At which biaxial strain in the (001) plane does the in-plane stress of GaInSbP (Pmm2) hit 1.110 GPa, within 0.100 GPa? We find out by running PET-OMAD-S calculations in UPET 0.3.1. The settings available for runs are -2, -1, +1 and +2 %, and only those.

Starting point: +2 %, which gives 1.378 GPa. So far the result is too high. We know that more stretching needs more tensile stress, so that points to -1 % as the next setting. It gives -0.728 GPa. The target lies between the results at -1 % and +2 %, so the next run is at +1 %, in between. It gives 0.707 GPa. The search ends without a match. +1 % and +2 % are neighbouring settings whose results bracket 1.110 GPa, yet both miss the tolerance. Best available: +2 %, with 1.378 GPa. Interpolating linearly between them gives about +1.6 %.